Using optB88-vdW in SIESTA, we search for the biaxial strain in the (0001) plane that gives NbWTe4 (P-6m2) a density of states near the Fermi level of 0.555 states/eV per atom, within 0.003 states/eV per atom. The calculations used crystal structures that had been relaxed beforehand with rev-vdW-DF2. The choice is limited to -2, -1, 0, +1 and +2 %, because runs were possible only at these settings.

The first run, at 0 %, gives 0.579 states/eV per atom. The value is too high. Since a single run does not show the direction, a second run follows at −2 %, giving 0.653 states/eV per atom.

A linear estimate based on the last two runs points to about +0.6 %. We therefore run at +1 %, the closest available setting, and obtain 0.555 states/eV per atom. The difference from the target is within the tolerance, and the search was complete after three runs.